Crystals of space group P2_13: which one has the wanted entropy at 298 K

We look for an entropy at 298 K of 30.36 J/(K·mol of atoms), within 0.90 J/(K·mol of atoms), among 12 crystals of space group P2_13. One crystal is calculated at a time. The method is PBEsol, and the program is VASP.

Earlier calculations give the volume per atom for every candidate. They are listed here.

```
candidate	volume per atom (Å³)
NiSbS	16.744
ReSi	13.516
PdSi	14.011
CoSi	10.548
AlPd	14.269
PdAsS	17.339
PdBiSe	22.104
IrAsSe	17.497
NiBiSe	19.387
FeSi	10.696
TiSO	12.930
PtBiSe	22.330
```

The choice of candidate relies on earlier results for crystals of space group P2_13. In those results, the entropy at 298 K is mostly higher where the volume per atom is larger.

First, AlPd is calculated. It gives 28.52 J/(K·mol of atoms). The last result is too low. A larger volume per atom should help, so NiSbS (16.744 Å³) is calculated. It gives 30.50 J/(K·mol of atoms). The result is within the tolerance of the target. This crystal is the answer, found after two runs.